Target: an ionisation energy of 5.150 eV, tolerance 0.090 eV, among 12 films that contain silicon. The calculations use PBE in GPAW and treat one candidate at a time.

The table lists the band gap of every candidate, taken from earlier calculations.

| candidate | crystal structure | film | band gap (eV) |
|---|---|---|---|
| SiSnC2(110) | I-42d | 6.7 Å | 0.5 |
| Mg4SiGe(11-20) | R-3m | 4.5 Å | 0.4 |
| SiC(110) | zinc blende | 7.7 Å, H-capped | 2.1 |
| SiGe(001) | Pmma | 5.6 Å, H-capped | 1.9 |
| SiGe5(100) | Imm2 | 6.1 Å, H-capped | 1.3 |
| ZnSiN2(010) | Pna2_1 | 15.8 Å | 2.5 |
| TiSiC2(11-20) | P3m1 | 6.4 Å | 0.8 |
| NaLiSiH6(110) | F-43m | 7.5 Å | 1.7 |
| HfSiC2(11-20) | R3m | 6.6 Å | 0.8 |
| ZnSiO3(100) | C2/m | 5.9 Å | 3.0 |
| CuSi2P3(11-20) | P3m1 | 3.7 Å | 0.9 |
| Si15As2N18(0001) | – | 7 Å, As at the surface | 1.2 |

The choice follows a trend seen in earlier results for films that contain silicon. Those with a larger band gap mostly have a higher ionisation energy.

For SiGe5(100), the first candidate, the calculation gives 4.683 eV. The result falls short of the target. We move to a larger band gap and pick NaLiSiH6(110) (1.7 eV), which gives 4.623 eV. Contrary to the guide, the result for NaLiSiH6(110) drifts from the target. The band gap is only part of the picture. Since the value is too low, we choose SiC(110), whose band gap is larger at 2.1 eV. Its result is 5.108 eV. This crystal is the one the search looks for, and the search ends after three runs.